### Choosing the strain along [0001] under uniaxial stress that gives HfS2 (CdI2 type) a wanted transverse strain

The question here is at which strain along [0001] under uniaxial stress the transverse strain of HfS2 (CdI2 type) reaches 0.11 %, within 0.01 %, and we answer it with r2SCAN+D3(BJ) calculations in VASP 6.6.1. Keep in mind, though, that runs are possible at -2, -1, +1 and +2 % and nowhere in between.

The first run is at +2 %, and it comes out at -0.07 %. What we have so far is too low. Physics helps here: a crystal that is stretched in one direction usually shrinks across it. Following that, the next setting is +1 %, and it gives -0.04 %. That moved the right way but not far enough, so we go further, to -1 %, and get 0.05 %. A straight line through the last two runs reaches the target at about -2.3 %. The nearest setting we can use is -2 %, and it gives 0.11 %. So we have hit the target of 0.11 % within the tolerance, and it took four runs in total.